The search covers 10 films that contain copper and stops at one whose surface energy is 0.91 J/m², within 0.03 J/m². Calculations use MACE-MPA-0+D3(BJ) in MACE 0.3.16, one candidate per run. The table below collects the mean nearest-neighbour distance of all candidates, as obtained in earlier calculations.

```json
[
  {"candidate": "RbKCu2O4(010)", "crystal structure": "Amm2", "film": "11.7 Å", "mean nearest-neighbour distance (Å)": 2.053},
  {"candidate": "AlInCu2O4(10-10)", "crystal structure": "P-3m1", "film": "5.3 Å", "mean nearest-neighbour distance (Å)": 1.884},
  {"candidate": "LaCuO2(10-10)", "crystal structure": "R-3m", "film": "7.8 Å", "mean nearest-neighbour distance (Å)": 1.900},
  {"candidate": "Cu2GeS3(010)", "crystal structure": "Cc", "film": "11.3 Å", "mean nearest-neighbour distance (Å)": 2.232},
  {"candidate": "InCu3O2(100)", "crystal structure": "P2", "film": "4.5 Å", "mean nearest-neighbour distance (Å)": 1.916},
  {"candidate": "LaCuSO(100)", "crystal structure": "P4/nmm", "film": "4.0 Å", "mean nearest-neighbour distance (Å)": 2.268},
  {"candidate": "CuInS2(110)", "crystal structure": "I-42d", "film": "5.9 Å", "mean nearest-neighbour distance (Å)": 2.298},
  {"candidate": "ScInCu2O4(010)", "crystal structure": "C2/m", "film": "4.9 Å", "mean nearest-neighbour distance (Å)": 1.896},
  {"candidate": "CuBiSeO(100)", "crystal structure": "P4/nmm", "film": "7.9 Å", "mean nearest-neighbour distance (Å)": 2.300},
  {"candidate": "Cu2GeSe3(010)", "crystal structure": "Cc", "film": "11.9 Å", "mean nearest-neighbour distance (Å)": 2.373}
]
```

The choice of candidate follows a trend from earlier results for films that contain copper: where the mean nearest-neighbour distance is larger, the surface energy is mostly lower.

First calculated is Cu2GeSe3(010). Its surface energy comes out as 0.64 J/m². The result lies below the target. Next is Cu2GeS3(010), whose mean nearest-neighbour distance of 2.232 Å is smaller, and the calculation gives 0.75 J/m². From the last two results, a linear estimate puts the target at about 2.027 Å in mean nearest-neighbour distance. Among those left, RbKCu2O4(010) is nearest at 2.053 Å, and its result is 0.41 J/m². The result for RbKCu2O4(010) moved away from the target, against the rule of thumb, so mean nearest-neighbour distance is not all that counts. The search continues. To raise the result, the search moves to a smaller mean nearest-neighbour distance, choosing ScInCu2O4(010) (1.896 Å). Its result is 1.30 J/m². Drawing a straight line through the last two results places the target near a mean nearest-neighbour distance of 1.965 Å. Next is InCu3O2(100) (1.916 Å), which gives 0.90 J/m². With this value inside the tolerance, the crystal is the one sought, and the workflow finishes after five runs.